The task is to find the biaxial strain in the (001) plane at which the volume per atom of Li2PbAsN (P4/mmm) reaches 16.298 Å³, within 0.020 Å³. Calculations with PBE in Quantum ESPRESSO answer this. Calculations are available only at -1, -0.5, 0, +0.5 and +1 %.

The starting point is 0 %. There the value is 16.415 Å³. A result that is too high calls for a change of setting. The change is chosen because stretching a crystal usually gives it more volume. -1 % is taken next. It yields 16.168 Å³.

The straight line through the last two points gives -0.47 %. The nearest possible setting is -0.5 %. There the value is 16.291 Å³. This is within the tolerance. The search ends here.